We looked for the strain along [010] under uniaxial stress at which the uniaxial stress of Si2GeN4 (Pm) comes to 11.531 GPa, allowing a tolerance of 1.000 GPa. Each run used PET-OMAD-S in UPET. Bear in mind that we can only look at -3, -1.5, +1.5 and +3 %, since those are the settings for which runs can be done here.

At -3 %, the starting point, the result is -13.485 GPa.

The value so far is too low. Since more stretching needs more tensile stress, the next setting to try is +1.5 %, which gives 6.088 GPa.

From the last two runs, a linear estimate places the target at about +2.8 %. At +3 %, the closest available setting, the result is 11.882 GPa.

That meets the target within the tolerance, which ends the search after three runs.